## Screening crystals that contain arsenic for a target band gap

Among 15 crystals that contain arsenic, I look for one whose band gap is 3.78 eV within 0.05 eV. Each candidate gets its own PBE+D3(BJ) calculation in GPAW 26.7.0. Before these calculations, I relaxed the crystal structures with PBEsol.

I start from the known mean atomic mass of the candidates, listed here.

| candidate | mean atomic mass (u) |
|---|---|
| Al3Sb2As (P3m1) | 67 |
| Ca3BiAs (Pm-3m) | 81 |
| AlIn4Sb2As3 (Cm) | 95 |
| In5As2P3 (Cm) | 82 |
| Al2Ga2SbAs3 (Pmm2) | 67 |
| AlGa5As3N3 (Pm) | 54 |
| Al2GaIn2As5 (C2) | 73 |
| GaIn4Sb3As2 (Imm2) | 104 |
| Mg10AlAs (Amm2) | 29 |
| KTl2AsO4 (I-42m) | 73 |
| MgZnAsF (P3m1) | 46 |
| InAs (Pa-3) | 95 |
| KNa2AsO4 (I-42m) | 28 |
| Cd2AsCl (R3m) | 84 |
| AlGaAsP (Pmc2_1) | 51 |

The choice follows what earlier results show for crystals that contain arsenic, namely that the band gap tends to fall as the mean atomic mass rises.

My first run is for KTl2AsO4, and the result is 0.56 eV.

Below the target. A crystal with a lower mean atomic mass comes next, KNa2AsO4 with 28 u, giving 3.77 eV.

The result lies within the tolerance, so this crystal is the one sought.